I sought the strain along [001] under uniaxial stress at which the volume per atom of W5Mo3N8 (C2/m) comes to 10.154 Å³ with a tolerance of 0.010 Å³, running TPSS calculations in VASP at several settings. The available data are limited to the settings -2.4, -1.2, 0, +1.2 and +2.4 %.

The first run, at 0 %, gives 10.093 Å³. It is known that stretching a crystal usually gives it more volume. With the current value too low, this points me towards +1.2 %, where the result is 10.154 Å³. The result falls within the tolerance, and two runs were enough to reach it.